Using GPAW with MS2, runs at several settings were made to find the thickness of a film with (11-20) faces at which the work function of ZrTaCN (R3m) is 3.29 eV, within 0.02 eV. These calculations start from crystal structures which had been relaxed with PBE beforehand. Only the settings 4.8, 6.4, 8 and 9.6 Å were available for the runs.

The search begins at 6.4 Å, where the result is 3.47 eV. The result is above the target, but with only one run it is not clear in which direction to change the setting, so I ran a second calculation at 9.6 Å, giving 3.29 eV. This meets the target of 3.29 eV within the tolerance, which brought the search to an end.